The aim is to find, among 10 films that contain gallium, one with an ionisation energy of 4.746 eV within 0.030 eV. Candidates are calculated one by one using PBE in VASP. Values of band gap from earlier calculations are available for all candidates:

```
candidate         crystal structure   film  band gap (eV)
Ga5Sb2As3(010)                   Cm  4.2 Å            1.2
GaIn4Sb5(010)                    Cm  7.0 Å            0.3
Ga5SbAs4(11-20)                 R3m  6.2 Å            0.3
Ga2In3As2P3(100)               Imm2  4.1 Å            1.2
AlGaTlP3(010)                  Imm2  8.0 Å            1.1
GaAlP2(11-20)                   R3m  9.7 Å            1.1
LiGaSe2(11-20)                  R3m  8.1 Å            1.3
GaIn2Sb2As(010)                  Cm  6.7 Å            0.4
GaAl3N4(11-20)                 R-3m  5.8 Å            0.3
AlGa2As2P(100)                 Imm2  4.0 Å            1.8
```

The search draws on a trend seen in earlier results for films that contain gallium, where a larger band gap mostly comes with a higher ionisation energy. The first candidate is Ga5Sb2As3(010), with a calculated ionisation energy of 5.034 eV. Too high. The next choice is GaAlP2(11-20), whose band gap of 1.1 eV is smaller, and it yields 5.530 eV. The rule of thumb fails for GaAlP2(11-20), whose result lies further from the target. The band gap alone does not decide the outcome, and the search carries on. As the value exceeds the target, a crystal with a smaller band gap is chosen next. This is GaIn4Sb5(010), at 0.3 eV, and the result is 4.601 eV. Linear estimate for the band gap at the target: about 0.4 eV. Nearest remaining candidate: GaIn2Sb2As(010), at 0.4 eV, giving 4.739 eV. As this falls within the tolerance, the search ends with this crystal after four runs.